The aim here is to find the share of Se replaced by S at which GaCuSe2 (I-42d) attains a formation energy of -0.4867 eV/atom, to within 0.0040 eV/atom. The formation energy is computed with MS-B86bl in VASP 6.6.1. Calculations are available only at the following settings: 0, 25, 50, 75 and 100 %.

Starting at 75 %, the result is -0.4592 eV/atom. As the result is too high and the direction of change is not yet known, a second calculation at 50 % follows, giving -0.4396 eV/atom. The last step went the wrong way, so the next run is on the other side, at 100 %. It gives -0.4841 eV/atom. The value falls within the tolerance, and the search stops here, having used three runs.

For reference, all of these runs are collected in the following table in the order they were made.

| share replaced (%) | formation energy (eV/atom) |
|---|---|
| 75 | -0.4592 |
| 50 | -0.4396 |
| 100 | -0.4841 |